This section searches 12 crystals that contain lead for one with an effective hole mass of 0.383 mₑ within 0.030 mₑ. Each candidate's effective hole mass is calculated in turn with GLLB-SC, using GPAW. Structural relaxation was carried out separately, with rev-vdW-DF2, before the present calculations were run.

The candidates and their minimum direct gap, as obtained in earlier calculations, are tabulated below.

| candidate | structure | minimum direct gap (eV) |
|---|---|---|
| PbBi2Sb2Te7 | P3m1 | 0.522 |
| PbI2 | R-3m | 3.720 |
| Ge3PbSe2S2 | Imm2 | 0.713 |
| PbZrO3 | P4mm | 4.647 |
| CdPb5S6 | Cmm2 | 1.321 |
| HgPbSe2 | R3m | 1.345 |
| PbTiO3 | P4mm | 3.681 |
| Sn2Pb2Se3S | Pm | 1.569 |
| CdPbCl4 | P2/m | 5.612 |
| ZnPbSe2 | P3m1 | 1.555 |
| SrPbSbI | R3m | 2.204 |
| ZnPbTe2 | P3m1 | 1.307 |

Among crystals that contain lead, a larger minimum direct gap has mostly gone with a larger effective hole mass in earlier results. This trend is used to choose which candidate to try. First to be calculated is CdPbCl4, with an effective hole mass of 1.506 mₑ. Since the result is above the target, Ge3PbSe2S2 is chosen next for its smaller minimum direct gap of 0.713 eV. Its result is 0.133 mₑ. A straight line through the two most recent results gives an estimated minimum direct gap of 1.605 eV for the target. Sn2Pb2Se3S, whose minimum direct gap of 1.569 eV is the nearest available, gives 0.401 mₑ. That matches the target of 0.383 mₑ to within tolerance, so this crystal is the one sought, found after three runs.